## Which of the crystals that contain calcium comes closest to the wanted mean nearest-neighbour distance

We want to find, among 11 crystals that contain calcium, one whose mean nearest-neighbour distance is 2.55 Å to within 0.03 Å. Each candidate is calculated in turn with PBEsol in VASP 6.6.1.

The mean atomic mass is already known for every candidate and is listed below.

```
candidate,mean atomic mass (u)
Ca2PBr (R-3m),47.76
BaCaCd2Si2 (Pmm2),76.40
Ca3ZnSe4 (Pm-3m),62.69
CaZn2Si2 (P4/nmm),45.40
BaCa2AsP (P4mm),64.68
Ca3ZnO4 (Pmm2),31.20
Ca2Ge3Pb3 (P-4m2),114.96
CaMgSnPBr3 (Pmmm),64.83
Ca2MnFeSi2 (P-4m2),41.18
CaMg2BiN (P4/mmm),62.34
Ca2HfSnO6 (I4/m),47.34
```

The choice is guided by a pattern seen in earlier results for crystals that contain calcium: a higher mean atomic mass mostly comes with a larger mean nearest-neighbour distance.

The first candidate is Ca3ZnSe4, and its mean nearest-neighbour distance comes out as 2.88 Å.

Because the result is too high, we choose Ca2MnFeSi2 next, whose mean atomic mass of 41.18 u is lower. Its value is 2.55 Å.

This crystal meets the tolerance, and the search closes after two runs.